**Target in-plane stress of NiW (P4/mmm): determination of the biaxial strain in the (001) plane**

At which biaxial strain in the (001) plane does the in-plane stress of NiW (P4/mmm) reach -6.03 GPa, within 0.60 GPa? Calculations with r2SCAN in VASP 6.6.1 answer this. The choice of setting is restricted to -1.6, -0.8, +0.8 and +1.6 %.

The first run, at +0.8 %, gives 3.38 GPa. The current value is too high. It is known that more stretching needs more tensile stress, so the search moves to -1.6 % and obtains -5.86 GPa. The target -6.03 GPa is met within the tolerance, which ends the search after two runs.